### CoCu4IrWMo (Amm2): biaxial strain in the (001) plane required for a given density

Calculations with r2SCAN in VASP were used to find at which biaxial strain in the (001) plane the density of CoCu4IrWMo (Amm2) came to 12.700 g/cm³, within 0.009 g/cm³. The available settings were limited to -1, -0.5, 0, +0.5 and +1 %, and no runs were made at other values.

The run at 0 % came first and gave 12.610 g/cm³.

The value so far was too low. Since stretching a crystal usually lowers its density, the next run used -1 %, which gave 12.695 g/cm³.

The target of 12.700 g/cm³ was thereby met within the tolerance, and the search ended after two runs.